## Searching crystals that contain indium for a given mean nearest-neighbour distance

This brief searches 11 crystals that contain indium for one whose mean nearest-neighbour distance is 2.6783 Å, to within 0.0300 Å. Each candidate is calculated in turn with r2SCAN, using VASP. The candidates and their known values of the mean atomic mass are given below.

| candidate | mean atomic mass (u) |
|---|---|
| GaIn7Sb8 (P-4m2) | 115.47 |
| Ga3InN4 (Cm) | 47.50 |
| InAlSb2 (R3m) | 96.33 |
| In4SbAsP2 (Cm) | 89.74 |
| KIn2SbC (P4mm) | 80.50 |
| Al4GaInAs6 (C222) | 61.83 |
| Ga2InN3 (C222) | 49.38 |
| VInO4 (Cmcm) | 38.29 |
| AlIn3Sb2P2 (Cmm2) | 84.61 |
| AlGa2InSb4 (P-42m) | 96.04 |
| In4Sb2AsP (P3m1) | 101.09 |

For crystals that contain indium, earlier results suggest that the mean atomic mass and the mean nearest-neighbour distance tend to rise together. Candidates with a higher mean atomic mass are therefore expected to have a larger mean nearest-neighbour distance.

1. The search begins with KIn2SbC. Its mean nearest-neighbour distance is 2.5895 Å.
2. The value falls short of the target, so the next choice is AlIn3Sb2P2, whose mean atomic mass is higher at 84.61 u. Its result is 2.5542 Å.
3. Contrary to the rule of thumb, AlIn3Sb2P2 took the value further from the target. The mean atomic mass is clearly not all that counts, and the search continues. To bring the value up, the search moves to a higher mean atomic mass. With 96.04 u, AlGa2InSb4 is chosen, and it gives 2.6922 Å.

The result is close enough to 2.6783 Å, so this crystal is the one the search was looking for.